**Screening of gallium vacancies for a chosen defect formation energy**

Among 10 gallium vacancies, I searched for one whose defect formation energy is 4.3 eV to within 0.2 eV. Each candidate was calculated separately with PET-OMat-S in UPET 0.3.1. The table below gives the outward shift of the neighbours of each candidate, taken from earlier calculations.

| candidate | crystal structure | defect | mean outward shift of neighbours (Å) |
|---|---|---|---|
| Al2Ga3InN6 | P3m1 | Ga vacancy (site 3 of 3), cell of 35 atoms | 0.21 |
| YScGaN3 | P3m1 | Ga vacancy, −3% biaxial strain in the (0001) plane, cell of 23 atoms | 0.11 |
| Ga2B3N5 | Cm | Ga vacancy (site 2 of 2), cell of 29 atoms | 0.01 |
| AlGa6InN8 | P-42m | Ga vacancy (site 1 of 3), cell of 31 atoms | 0.28 |
| LiGa2CuS4 | I-42m | Ga vacancy, cell of 31 atoms | −0.10 |
| Ga3In2As3P2 | Cm | Ga vacancy (next to 2 As and 2 P), cell of 29 atoms | −0.17 |
| Ga4InP5 | R3m | Ga vacancy (site 2 of 4), cell of 29 atoms | −0.08 |
| AlGaO3 | R3c | Ga vacancy, cell of 39 atoms | 0.16 |
| ScAl2GaO6 | R3 | Ga vacancy, cell of 39 atoms | 0.20 |
| AlGa3AsN3 | P3m1 | Ga vacancy (next to 3 N), cell of 31 atoms | −0.08 |

Earlier results for gallium vacancies link the two properties: a larger outward shift of the neighbours mostly means a higher defect formation energy. I pick the candidate accordingly.

Starting candidate: the Ga vacancy in Ga3In2As3P2, result 3.5 eV.

To bring the value up, I picked the Ga vacancy in LiGa2CuS4, with a larger outward shift of the neighbours (−0.10 Å), and got 4.2 eV.

This crystal is the one I was looking for.